For WS2 (P6_3/mmc), the biaxial strain in the (0001) plane required for a minimum direct gap of 1.9 eV within 0.1 eV is located by successive r2SCAN runs in Quantum ESPRESSO. Geometries were taken from a preceding PBE+D3(BJ) relaxation. Calculations are available only at the following settings: -3, -2, -1 and 0 %.

At -3 %, the initial calculation yields 2.3 eV. With the first result, obtained at the end of the range, exceeding the target, the remaining candidates all lie on one side. -1 % follows and yields 2.1 eV. The target is not yet reached, though the direction is correct. At 0 % the result is 1.9 eV. This meets the target of 1.9 eV within tolerance, and the search stops.